### The minimum direct gap of MgCd2Se2S (Imm2) as a function of biaxial strain in the (001) plane, and where it hits the target

At which biaxial strain in the (001) plane does the minimum direct gap of MgCd2Se2S (Imm2) reach 2.373 eV, within 0.010 eV? We answer this with GLLB-SC calculations in GPAW 26.7.0. Structural relaxation was done beforehand, with PBE. The settings available for the runs are -3.6, -2.4, -1.2 and 0 %, and no others.

First setting: -3.6 %. Result: 2.353 eV. The value from the first run, made at the extreme setting, is too low. With only one direction left, we take -2.4 % next. The result is 2.409 eV. The target of 2.373 eV lies between the results for -3.6 % and -2.4 %, which are neighbouring settings, but neither result is within the tolerance. The closest is -3.6 %, with 2.353 eV. A straight line between the two results reaches the target at about -3.2 %.